# Crystals that contain ruthenium screened by formation energy

We search 16 crystals that contain ruthenium for a crystal whose formation energy is 0.50 eV/atom to within 0.08 eV/atom. Each candidate is calculated separately with PBEsol, using Quantum ESPRESSO. We already have the mean atomic mass for each crystal, as follows.

| candidate | structure | mean atomic mass (u) |
|---|---|---|
| CuRu2 | P-3m1 | 89 |
| CoRu3 | C2/m | 91 |
| TiAl2Ru3 | P-3m1 | 68 |
| IrRu3 | P-6m2 | 124 |
| ZnPdRuPb | P4mm | 120 |
| Fe3RuPb4 | R3 | 137 |
| NiIr2RuSi8 | Pmmm | 64 |
| Sc5RuN6 | P-3m1 | 34 |
| Ru8Ge2BP | I4mm | 83 |
| Cr4FeRu3N2 | I4/mmm | 60 |
| VRuN2 | P-6 | 45 |
| Ru2Sn3 | P-4c2 | 112 |
| CoNi2RuSi8 | R3m | 42 |
| SrCaRu2O6 | Amm2 | 43 |
| RhRu3 | P-6m2 | 102 |
| CoRu3Si8 | Pmmm | 49 |

The choice is guided by earlier results for crystals that contain ruthenium, in which a higher mean atomic mass mostly goes with a higher formation energy.

The first candidate is Sc5RuN6, and its formation energy comes out as -1.71 eV/atom.

Since the result is below the target, the next candidate should have a higher mean atomic mass. We choose Fe3RuPb4 (137 u), which gives 0.55 eV/atom.

The result is within the tolerance, so this is the crystal we were looking for.